The aim is to find the biaxial strain in the (110) plane at which Ir (fcc) has a Fermi velocity of 7.823 ×10⁵ m/s, to within 0.040 ×10⁵ m/s. The runs use PBEsol in FLEUR. All structures had been relaxed with r2SCAN before these calculations. Only a fixed set of settings can be run here: -3, -1.5, 0, +1.5 and +3 %.

Run one is at +3 % and yields 7.184 ×10⁵ m/s. Too low on the first run, at the edge of the range. Only one direction is left to search. With 0 %, the result is 7.816 ×10⁵ m/s. The search ends at 0 %, where 7.816 ×10⁵ m/s is close enough to 7.823 ×10⁵ m/s.